Question: at which strain along [110] under uniaxial stress does the density of AlSb (zinc blende) reach 4.177 g/cm³, within 0.006 g/cm³? Calculations with revPBE+D3 in SIESTA 5.4.2 answer it. Runs are possible only at the following settings: -3, -1.5, 0, +1.5 and +3 %.

The search starts at 0 %, which gives 4.159 g/cm³.

−3 % is chosen next, because the value is too low and stretching a crystal usually lowers its density. It gives 4.225 g/cm³.

Drawing a straight line through the last two results puts the target near −0.8 %. The run at −1.5 %, the nearest setting, gives 4.191 g/cm³.

Neither −1.5 % nor 0 %, which are neighbours, gives a result within the tolerance of the target, although 4.177 g/cm³ lies between their results. The best is −1.5 % at 4.191 g/cm³. Interpolating linearly gives about −0.8 % for the target.